Finding a wanted band gap among crystals of three elements

Which of 9 crystals of three elements has a band gap of 1.0 eV, within 0.2 eV? Each candidate is calculated in turn. The calculations use mBJ in VASP 6.6.1. The structures used here come from an earlier relaxation with PBE. Each candidate's mean atomic mass is given in the following table.

| candidate | structure | mean atomic mass (u) |
|---|---|---|
| Sr4Se3S | R-3m | 77 |
| Li3NO4 | Pnma | 12 |
| MgZn3O4 | Pmc2_1 | 36 |
| InSbTe3 | Cc | 124 |
| Zn3CdSe4 | P3m1 | 78 |
| LiNbO3 | R3c | 30 |
| LuAlO3 | I4/mcm | 50 |
| MgZnO2 | P4/mmm | 30 |
| Sr2HgP2 | Ibam | 88 |

Earlier results cover crystals of three elements. In them, a smaller band gap usually accompanies a higher mean atomic mass. That trend guides which candidate comes next. The search starts with Zn3CdSe4. The result is 2.2 eV. The result is above the target. So a crystal with a higher mean atomic mass comes next: Sr2HgP2, at 88 u. It yields 1.0 eV. This is the crystal sought. The search is complete.